# Which share of Si replaced by Cu gives CoSi2 (fluorite) the lattice parameter a I wanted

To find the share of Si replaced by Cu that brings the lattice parameter a of CoSi2 (fluorite) to 5.425 Å (within 0.009 Å), I ran a series of PBE calculations in the unnamed code. I can only run the calculations at 0, 12.5, 62.5, 87.5 and 100 %, so the answer has to come from one of those settings.

First I tried 87.5 %. That gives 5.489 Å. That is too high, and one run doesn't tell me which way to go, so I made a second run at 12.5 %. It gives 5.379 Å.

A straight line through the last two runs reaches the target at about 44 %. The nearest setting I can use is 62.5 %, which gives 5.430 Å. That meets the target within the tolerance, after three runs.